We look among 10 crystals with the rock-salt structure that contain oxygen for a bulk modulus of 178.81 GPa within 4.00 GPa, calculating one candidate after another with PET-OMat-S in UPET 0.3.1.

The table lists the mean nearest-neighbour distance of every candidate, as known from earlier calculations.

| candidate | mean nearest-neighbour distance (Å) |
|---|---|
| LaO | 2.58 |
| ZnO | 2.17 |
| BeO | 1.83 |
| CaO | 2.42 |
| BaO | 2.81 |
| CdO | 2.39 |
| SrO | 2.60 |
| SmO | 2.48 |
| MgO | 2.13 |
| NiO | 2.11 |

Earlier results for crystals with the rock-salt structure that contain oxygen show that those with a larger mean nearest-neighbour distance mostly have a lower bulk modulus. This guides the choice.

BeO comes first and yields 211.11 GPa. The result is too high. MgO, with the larger mean nearest-neighbour distance of 2.13 Å, follows and gives 152.79 GPa. A linear estimate places the target near a mean nearest-neighbour distance of 2.00 Å. Of the remaining candidates, NiO (2.11 Å) is closest and yields 177.06 GPa. So this crystal is the one sought.